Selection of crystals that contain scandium by shear modulus

Which of 12 crystals that contain scandium has a shear modulus of 56.88 GPa, to within 4.00 GPa? To answer this, the shear modulus is calculated for individual candidates in turn, using PET-MAD-S 1.6 in UPET 0.3.1. The table below lists the formation energy of each candidate, as known from earlier calculations.

```
candidate   structure  formation energy (eV/atom)
Th3ScAs4        Pm-3m                      −1.531
ScAl2GaN4        R-3m                      −1.312
Sc5AlN6          P31m                      −1.968
Sc3AlN4          R-3m                      −1.998
Sc3GaN4          Pmmm                      −1.690
YScIn2N4         Pmmm                      −0.997
ScIn5N6            Cm                      −0.414
ScRuB           P-62m                      −0.648
YScN2              Cm                      −2.053
Sc3AlGa3N7         Cm                      −1.196
ScTaAlAs           Pm                      −0.504
ScInN2           P2/m                      −1.068
```

Previous results for crystals that contain scandium suggest that a higher formation energy is mostly accompanied by a lower shear modulus. The next candidate is chosen on this basis.

For ScRuB, the first candidate, the calculated shear modulus is 96.24 GPa. Since the result exceeds the target, the next candidate should have a higher formation energy. This is ScIn5N6 (−0.414 eV/atom), which gives 53.18 GPa. This crystal matches the target of 56.88 GPa within the tolerance. The search ends after two runs.